The task was to find a crystal with a density of states near the Fermi level of 0.945 states/eV per atom, within 0.030 states/eV per atom, among 9 crystals of space group P2/m. Calculations used AM05 in VASP, one crystal after another. The geometries came from an earlier relaxation with PBEsol. The mean atomic mass was already known for every candidate. It is listed below.

| candidate | mean atomic mass (u) |
|---|---|
| HfTiMo2N4 | 59.3 |
| AgAuPt2 | 173.8 |
| AuBiTe4 | 152.7 |
| ZrHfMo2N4 | 64.7 |
| MnFeCo3Pd3 | 75.9 |
| AgAuRh2 | 127.7 |
| HfNbMo2N4 | 64.9 |
| Ni2AgAu | 105.6 |
| FeCoNiPd | 70.0 |

For crystals of space group P2/m, earlier data linked mean atomic mass and density of states near the Fermi level. A higher mean atomic mass mostly came with a higher density of states near the Fermi level. That guided which candidate we tried. A first calculation on HfTiMo2N4 gave a density of states near the Fermi level of 0.332 states/eV per atom. Too low. The next candidate needed a higher mean atomic mass. AgAuRh2 had 127.7 u and gave 1.371 states/eV per atom. A linear estimate placed the target at a mean atomic mass of about 99.7 u. Among the remaining crystals, Ni2AgAu was closest at 105.6 u. It came out at 1.109 states/eV per atom. That was too high. So a crystal with a lower mean atomic mass came next: MnFeCo3Pd3, with 75.9 u. It gave 0.975 states/eV per atom. The crystal matched the target. We stopped here.